Goal: the pressure that brings the lattice parameter c of GeSn4Te3S2 (I4mm) to 30.871 Å, within 0.030 Å. Each run is a calculation with SevenNet-l3i5 in SevenNet. The calculations can be set up at 0, 0.5, 1 and 1.5 GPa, and at no other settings.

The first run, at 0 GPa, gives 31.083 Å. The value so far is too high. Since pressure usually shortens the lattice parameters, the next run moves to 1 GPa, which gives 30.697 Å. A linear estimate from the last two points puts the target near 0.55 GPa. I run at 0.5 GPa, the closest setting, and get 30.889 Å. The target of 30.871 Å is now met within the tolerance, so the search ends after three runs.

For reference, here are all of these runs in the order they were carried out.

| pressure (GPa) | c (Å) |
|---|---|
| 0 | 31.083 |
| 1 | 30.697 |
| 0.5 | 30.889 |